Setting the lattice parameter b of In2SbP (Cm) by variation of share of In replaced by Al

For In2SbP (Cm), the share of In replaced by Al was sought at which the lattice parameter b equalled 4.133 Å to within 0.020 Å. The lattice parameter b was calculated with PBE using the unnamed code. The calculations were restricted to 0, 25, 50, 75 and 100 %, and no other settings were available.

A first calculation was carried out at 50 % and gave 4.281 Å.

This was higher than the target. A single result did not show in which direction to move, so the calculation was repeated at 0 %, which gave 4.446 Å.

A linear estimate put the target at approximately 95 %. The closest setting that could be used was 100 %, where the result was 4.141 Å.

The value was within the tolerance, so the search concluded after three runs.